The goal is to find, among 9 crystals that contain indium, one with a band gap of 0.651 eV ± 0.040 eV. Each candidate is calculated with HSE06@PBE in GPAW. The crystal structures were relaxed beforehand with r2SCAN+D3(BJ). The candidates and their known mean atomic masses are listed here.

```
candidate          mean atomic mass (u)
Ga2InSe3 (Cm)                     81.86
AlGa4InSe3S3 (Cm)                 62.82
GaIn5Se6 (Cm)                     93.14
GaIn3Te4 (Pm)                    115.57
InSe (P-6m2)                      96.90
In3TeSeS (Cm)                     97.18
In2TeSe (P6_3mc)                 109.05
GaInS2 (P-3m1)                    62.17
GaInS2 (P3m1)                     62.17
```

Previous results for crystals that contain indium show mean atomic mass and band gap moving in opposite directions in most cases, with a higher mean atomic mass usually paired with a smaller band gap. This guides the selection.

1. First, Ga2InSe3 is calculated, giving a band gap of 1.324 eV.
2. The result is above the target. We move to a higher mean atomic mass and try In2TeSe (109.05 u), which gives 0.676 eV.

This crystal matches the target of 0.651 eV, and the search ends after two runs.